## Which strain along [0001] under uniaxial stress gives VWCN (R3m) the wanted uniaxial stress

At which strain along [0001] under uniaxial stress does the uniaxial stress of VWCN (R3m) reach −2.79 GPa, within 0.20 GPa? We answer this with SevenNet-0 calculations in SevenNet. Only the settings -2, -1, +1 and +2 % are available for runs.

A first run at +2 % returns 1.45 GPa. Because more stretching needs more tensile stress, a result that is too high points to −1 % as the next setting. That run gives −1.25 GPa. From a linear estimate on the last two points, the target lies at about −2.7 %. The run at the nearest setting, −2 %, gives −2.81 GPa. The target of −2.79 GPa is met within the tolerance, so no further run is needed.